There are 13 crystals of space group Imm2 to choose from. The aim is a Debye temperature of 103 K, within 10 K. Candidates are calculated one after the other with PET-MAD-S 1.6 in UPET. The following table lists the mean nearest-neighbour distance of the candidates. Each value is taken from earlier calculations.

| candidate | mean nearest-neighbour distance (Å) |
|---|---|
| GaIn2Sb3 | 2.7161 |
| GaIn2Bi3 | 2.8062 |
| Al5Sb4P | 2.5601 |
| TaSi4C5 | 1.9122 |
| Al2Ga3Sb2As3 | 2.5011 |
| HfTiW2Mo2 | 2.7890 |
| Al2GaSb2P | 2.4796 |
| AlGa2As2P | 2.4018 |
| Al2Ga2InP5 | 2.3879 |
| Au3Sn | 2.8488 |
| Sc8Te3Se5 | 2.7523 |
| Cu2SiTe3 | 2.5384 |
| GePb5C4 | 2.3584 |

Earlier results for crystals of space group Imm2 show a pattern. Those with a larger mean nearest-neighbour distance mostly have a lower Debye temperature. This guides our choice among them.

The search begins with Sc8Te3Se5, which gives 325 K. The value is too high. We therefore choose a crystal with a larger mean nearest-neighbour distance. That crystal is Au3Sn, with 2.8488 Å. It gives 108 K. The value meets the target of 103 K. The search ends with this crystal.